### Search over thickness of a film with (10-11) faces for a target density of states near the Fermi level of NaIn2 (P6/mmm)

To find the thickness of a film with (10-11) faces giving NaIn2 (P6/mmm) a density of states near the Fermi level of 0.447 states/eV per atom (tolerance 0.008 states/eV per atom), a series of PBE calculations was run in GPAW. Runs are limited to 5.5, 8.3, 11.1 and 13.8 Å.

The first run, at 5.5 Å, gives 0.727 states/eV per atom. The first run used a setting at one end of the range, and its result was too high. Only settings on one side of it remain, so 8.3 Å is run next. It gives 0.510 states/eV per atom. The target has not yet been reached in this direction, and 11.1 Å is tried next. The result is 0.473 states/eV per atom. Direction correct, step insufficient. The next run at 13.8 Å gives 0.453 states/eV per atom. The deviation from the target is within the tolerance, which ends the search.